Locating a chosen minimum optical phonon frequency among crystals that contain nickel

The search concerns 13 crystals that contain nickel, and the goal is a minimum optical phonon frequency of 140.13 cm⁻¹, within 3.00 cm⁻¹. With SevenNet-0 in SevenNet 0.13.0, the candidates are calculated one at a time. Values of the volume per atom, known from earlier calculations, are available for all candidates and are gathered below.

```
candidate,volume per atom (Å³)
Ti2Ta2NbNi5 (P4/mmm),13.978
Ni3Sn2Bi2 (Cm),19.797
Co2NiRuSi8 (R3m),13.548
AlNiAgRu (F-43m),14.220
NiPt2Ru (P4/mmm),14.012
NiPdSi (P3m1),13.363
Al6CoNi3Rh2 (Pmm2),12.577
FeNiPdPt (Pmmm),13.548
FeCoNiPd (Pmmm),12.275
Sc3NiBC3 (Cm),11.600
YHfCoNi (Pmc2_1),17.906
FeCoNi2 (Pmmm),10.987
TiNi2B (Heusler),9.966
```

Previous results for crystals that contain nickel indicate that a larger volume per atom mostly comes with a lower minimum optical phonon frequency. Candidates are chosen with this in mind.

The first candidate is Ti2Ta2NbNi5, whose minimum optical phonon frequency comes out at 40.57 cm⁻¹.

Being too low, the value points to a smaller volume per atom. Accordingly, TiNi2B (9.966 Å³) is calculated next, giving 139.74 cm⁻¹.

Since this falls within the tolerance, the search is complete and this crystal is the answer.